Here the question is at what biaxial strain in the (001) plane the density of SiGe2CN4O2 (P1) comes to 3.974 g/cm³ within 0.008 g/cm³, and it is answered by MACE-MPA-0 calculations run in MACE 0.3.16. Only the settings -3, -2, -1 and 0 % were accessible in the calculations.

The first run, at 0 %, gives 3.922 g/cm³. Given that stretching a crystal usually lowers its density, and that the value so far is too low, the next setting is -1 %. It gives 3.973 g/cm³. This lies within the tolerance, so the search ends here.